# Finding the strain along [001] under uniaxial stress at which YAlO3 (Imma) reaches a target minimum direct gap

This workflow looks for the strain along [001] under uniaxial stress that brings the minimum direct gap of YAlO3 (Imma) to 4.363 eV, allowing a deviation of 0.010 eV, and answers the question with PBEsol calculations in VASP. No runs can be made between the listed settings, which are -0.75, 0, +0.75 and +1.5 %.

The first run, at 0 %, gives 4.340 eV. As the result is too low and the direction of change is not yet known, the workflow tries +0.75 % next and obtains 4.282 eV. The value moved away from the target, so the next run is made on the other side, at -0.75 %, giving 4.396 eV. The settings -0.75 % and 0 % are neighbours among those available, and the target of 4.363 eV lies between their results, yet neither result falls within the tolerance. The closest is 0 %, with 4.340 eV. A straight line between the two results reaches the target at about -0.31 %.